Adjustment of the biaxial strain in the (001) plane to reach a chosen mean nearest-neighbour distance for AuTe2I (Pmma)

For AuTe2I (Pmma), we look for the biaxial strain in the (001) plane giving a mean nearest-neighbour distance of 2.8403 Å, accepting results within 0.0010 Å. The calculations use PBEsol in GPAW 26.7.0. The permitted settings are fixed at -3, -2, -1 and 0 %, and no other values can be requested.

At 0 %, the initial run yields 2.8507 Å. Because stretching a crystal usually moves its atoms apart and the current value is too high, the workflow selects -2 % as the next setting. It returns 2.8298 Å. Drawing a straight line through the two most recent points suggests about -1.0 %. The closest setting that can be used is -1 %, yielding 2.8399 Å. The result is close enough to 2.8403 Å, and the search stops here after three runs.